We look for the pressure that brings the change in volume per atom of Si6GeSn (P-42m) to −2.5 % (tolerance 0.1 %), using PBE in VASP. Runs are possible only at 0.5, 1, 1.5 and 2 GPa.

We start at 1.5 GPa and get −1.9 %. That is too high. One run does not show which way to go, so a second run follows at 1 GPa. It gives −1.3 %.

By a straight line through the two latest runs, the target falls at about 2.00 GPa. The closest setting, 2 GPa, yields −2.5 %. At 2 GPa, with −2.5 %, the target of −2.5 % is met. The search takes three runs.

Here are the runs, listed in the order in which they were carried out.

| pressure (GPa) | change in volume (%) |
|---|---|
| 1.5 | −1.9 |
| 1 | −1.3 |
| 2 | −2.5 |